In this part we want to find the strain along [110] under uniaxial stress at which the density of HfNi5 (F-43m) reaches 10.54 g/cm³, within 0.01 g/cm³. To answer this we ran calculations with PBE in VASP 6.6.1. The calculations could be done at -3, -1.5, 0, +1.5 and +3 % only.

At -1.5 %, the result is 10.60 g/cm³.

So far the value is too high. We know that stretching a crystal usually lowers its density, so the next step was 0 %, which gave 10.54 g/cm³.

That is within the tolerance, so the search stops here.